Selecting from films that contain indium by ionisation energy

We seek, among 13 films that contain indium, one with an ionisation energy of 5.98 eV (tolerance 0.05 eV). Candidates are calculated one by one with PBE in CP2K. All structures were first relaxed using PBEsol. The candidates and their band gaps, as found in earlier calculations, are given in the table.

| candidate | crystal structure | film | band gap (eV) |
|---|---|---|---|
| Ga5In2N7(110) | – | 11 Å, In at the surface | 0.271 |
| In2O3(0001) | R-3c | 12.1 Å | 1.306 |
| LiInO2(100) | I4_1/amd | 4.3 Å | 1.891 |
| MgAlInO4(11-20) | R3m | 6.6 Å | 1.953 |
| Sc5Al5In10Sb4N16(010) | – | 8 Å, Sb at the surface | 0.941 |
| In6AsP5(010) | Cm | 18.8 Å | 0.869 |
| In3SbAs2(110) | – | 13 Å, Sb at the surface | 0.341 |
| GaIn2P3(100) | Imm2 | 6.1 Å | 0.575 |
| AlIn3N4(11-20) | P3m1 | 6.9 Å | 0.815 |
| Ga2InAs2P(100) | Imm2 | 8.1 Å | 1.083 |
| GaIn4As4P(010) | Imm2 | 4.2 Å | 0.923 |
| AlGaInP3(11-20) | P3m1 | 5.9 Å | 0.577 |
| Al3InAs4(010) | Cm | 6.1 Å | 0.347 |

For films that contain indium, earlier results show the ionisation energy is mostly higher where the band gap is larger. That points the way.

1. We begin with In6AsP5(010), which gives 5.19 eV.
2. Too low. We therefore take LiInO2(100), whose band gap is larger (1.891 eV), and obtain 5.55 eV.
3. The result is too low, so a crystal with a larger band gap comes next: MgAlInO4(11-20), with a band gap of 1.953 eV. It gives 5.99 eV.

This is the crystal we were looking for, so the search ends here.